Which of 8 crystals of space group Pm-3m has a Young's modulus of 509.94 GPa, within 20.00 GPa? I calculate the Young's modulus with r2SCAN+rVV10 in the unnamed code, one candidate at a time. The table below lists the volume per atom of each candidate, taken from earlier calculations.

\begin{tabular}{lr}
\hline
candidate & volume per atom (Å³) \\
\hline
Mg3SnO & 16.28 \\
Ti4C3N & 9.90 \\
SnPb3Te4 & 33.61 \\
Ti4CN3 & 9.57 \\
Yb3SnO & 21.16 \\
Ca3SnO & 22.10 \\
Sn3PbTe4 & 32.36 \\
Mg3ZnO4 & 9.34 \\
\hline
\end{tabular}

I choose the candidates using a trend from earlier results: among crystals of space group Pm-3m, the Young's modulus is mostly lower where the volume per atom is larger.

I start with Sn3PbTe4. The calculation gives 74.96 GPa. The result is below the target. I therefore choose Ti4C3N, with a smaller volume per atom of 9.90 Å³, and get 507.76 GPa. With this result I have found the crystal I was looking for.